At which biaxial strain in the (0001) plane does the density of HfWTe2S2 (P-6m2) reach 8.41 g/cm³, within 0.02 g/cm³? We answered this with calculations using rev-vdW-DF2 in Quantum ESPRESSO. Calculations are available only at -3, -2, -1 and 0 %, so the answer is limited to these settings.

The search began at -2 %, where the value is 8.27 g/cm³. The value so far is too low, and since stretching a crystal usually lowers its density, the next run moved to -3 %, which gave 8.40 g/cm³. The target, 8.41 g/cm³, is thus reached within the tolerance after two runs, and the search ends.